For 11 films that contain indium, the question is which one reaches a surface energy of 0.75 J/m² within 0.06 J/m². One candidate after another is calculated with r2SCAN, using the unnamed code.

Known from earlier calculations, the mean nearest-neighbour distance of the candidates is as follows.

| candidate | crystal structure | film | mean nearest-neighbour distance (Å) |
|---|---|---|---|
| In2S3(11-20) | R-3c | 13.1 Å | 2.53 |
| Al2GaIn2P5(11-20) | R3m | 4.0 Å | 2.33 |
| InBiSbAs(11-20) | R3m | 4.1 Å | 2.74 |
| In6PN5(10-10) | P31m | 5.5 Å | 2.12 |
| AlGa4InN6(010) | Cm | 9.8 Å | 1.90 |
| InP(001) | rock salt | 10.9 Å | 2.69 |
| AlGa2In2Sb5(11-20) | R3m | 4.5 Å | 2.66 |
| GaIn4Bi3As2(100) | I-4m2 | 4.6 Å | 2.70 |
| AlGa2In3P6(100) | C2 | 18.0 Å | 2.41 |
| Al3InN4(11-20) | P3m1 | 8.0 Å | 1.87 |
| ScInCu(11-20) | P6_3/mmc | 4.5 Å | 2.73 |

Previous results show a trend within films that contain indium: a larger mean nearest-neighbour distance mostly goes with a lower surface energy. The search uses this to choose.

As a starting point, In6PN5(10-10) is calculated, giving a surface energy of 1.43 J/m².

Since the result exceeds the target, the next candidate is In2S3(11-20), with a larger mean nearest-neighbour distance of 2.53 Å. Its result is 0.58 J/m².

A straight line through the last two results places the target at a mean nearest-neighbour distance of about 2.45 Å. Of the remaining candidates, AlGa2In3P6(100) comes closest (2.41 Å), and it gives 0.77 J/m².

The result matches the target of 0.75 J/m² within the tolerance, so this is the crystal that was looked for.